A search among crystals that contain zirconium for a chosen maximum zone-centre phonon frequency without LO shift

Which of 14 crystals that contain zirconium has a maximum zone-centre phonon frequency without LO shift of 410.97 cm⁻¹, within 20.00 cm⁻¹? To find out, the maximum zone-centre phonon frequency without LO shift is calculated with PET-OMat-S in UPET 0.3.1 for one candidate at a time. The table below lists the volume per atom of each candidate, as known from earlier calculations.

\begin{tabular}{lr}
\hline
candidate & volume per atom (Å³) \\
\hline
ZrNb3Si4 (Pm) & 16.1 \\
ZrTi2MoSi4 (Pmmm) & 15.6 \\
ZrTi7N4 (Cm) & 12.9 \\
Zr4Ta2CN5 (P3m1) & 12.2 \\
Zr2TaMoC4 (C2/m) & 11.8 \\
ZrHfNb2N4 (Cmmm) & 11.5 \\
Zr2InNiAu (Cmmm) & 19.1 \\
ZrNbAg2 (Amm2) & 18.8 \\
ZrHf2VO8 (Pmm2) & 11.0 \\
Zr2FeCu3 (R-3m) & 14.8 \\
ZrTiPb2S6 (Amm2) & 25.2 \\
ZrHfTi2N4 (Cmmm) & 10.9 \\
Zr3WN4 (Pm-3m) & 11.6 \\
Zr2Ti2VN5 (Immm) & 10.6 \\
\hline
\end{tabular}

Earlier results for crystals that contain zirconium show that those with a larger volume per atom mostly have a lower maximum zone-centre phonon frequency without LO shift. We use this to guide the choice among the candidates. Starting with ZrTiPb2S6, we obtain a maximum zone-centre phonon frequency without LO shift of 383.41 cm⁻¹. To raise the value, the next candidate is ZrNbAg2, with a smaller volume per atom, namely 18.8 Å³. Its result is 184.05 cm⁻¹. With ZrNbAg2 the value moves away from the target, which shows that the volume per atom is not the only factor. We carry on with the search. Since the value is too low, we choose ZrTi7N4, which has a smaller volume per atom of 12.9 Å³. The calculation yields 627.20 cm⁻¹. Drawing a straight line through the last two results, we expect the target near a volume per atom of 15.8 Å³. The closest remaining candidate is ZrTi2MoSi4 (15.6 Å³), which yields 403.61 cm⁻¹. This value lies within the tolerance of the target, so this crystal is the one we were looking for.